Tuning the effective electron mass of CrBrO (single layer) through the biaxial strain in its plane

For CrBrO (single layer), the aim is an effective electron mass of 0.880 mₑ, within 0.006 mₑ, and the quantity to be varied is the biaxial strain in its plane. The calculations were carried out at the optB86b-vdW level in VASP. All structures had been relaxed beforehand at the PBEsol level. Calculations are, however, available only at -3, -1.5, 0, +1.5 and +3 %, so the answer must be drawn from these settings alone.

At 0 %, the calculation yields 0.919 mₑ. This is too high, and a single run does not show in which direction to proceed, so a second run is made at +1.5 %. It gives 0.916 mₑ. Continuing in the same direction to +3 %, one obtains 0.880 mₑ. The target of 0.880 mₑ is thereby met to within the tolerance, and the search stops here.

The runs described above are listed in the table below, in the order in which they were carried out.

| strain (%) | electron mass (mₑ) |
|---|---|
| 0 | 0.919 |
| 1.5 | 0.916 |
| 3 | 0.880 |